## Screening crystals of space group R3m for a crystal with a given density

We search among 10 crystals of space group R3m for a crystal with a density of 3.187 g/cm³, within 0.200 g/cm³. We calculate the density for one candidate at a time with rSCAN in VASP.

We list the known mean atomic mass of the candidates below.

```
candidate      mean atomic mass (u)
Tl3AsSe3                      132.1
Al3GaSb2As2                    68.0
Al3InAs4                       61.9
Al3InSb4                       85.4
Al3InP4                        40.0
MgHgTeSe                      107.9
SiGe5Sn4                       86.6
ZnHgTeSe                      118.1
MgSiN2                         20.1
Ti4PdPt3Si3Sn                  90.5
```

For crystals of space group R3m, a higher mean atomic mass mostly goes with a higher density in earlier results. We use this trend to choose the next candidate. Our first calculation, for Ti4PdPt3Si3Sn, gives 8.589 g/cm³. A lower mean atomic mass should lower the result, so we calculate MgSiN2, with 20.1 u, and find 3.107 g/cm³. The crystal thus meets the target of 3.187 g/cm³, and no further candidate is needed.